Finding the biaxial strain in the (110) plane at which BaFe2AsP (I4mm) reaches a target density

At which biaxial strain in the (110) plane does the density of BaFe2AsP (I4mm) come to 6.280 g/cm³, within 0.030 g/cm³? This is determined with PBEsol in SIESTA. The accessible settings are limited to -3, -1.5, 0, +1.5 and +3 %.

The first run, at 0 %, gives 6.559 g/cm³. The current value is too high, and stretching a crystal usually lowers its density. Accordingly, +3 % is tried next and yields 6.287 g/cm³. This meets the target within tolerance, which ends the search.